LaScO3 (P3m1): finding the pressure that gives the wanted lattice parameter c

This report tracks a search: we vary the pressure for LaScO3 (P3m1) until its lattice parameter c reaches 5.4595 Å within 0.0200 Å, calculating with PBEsol in GPAW. We restrict the search to 0, 4, 8 and 16 GPa, since the setup allows runs at these settings only.

We start at 0 GPa and get 5.7822 Å. The current value is too high, and pressure usually shortens the lattice parameters. The next run therefore uses 8 GPa and returns 5.5934 Å. The last two runs define a straight line that meets the target at roughly 13.7 GPa. We take 16 GPa, the nearest available setting, and obtain 5.4538 Å. The run at 16 GPa gives 5.4538 Å and meets the target of 5.4595 Å. The search takes three runs.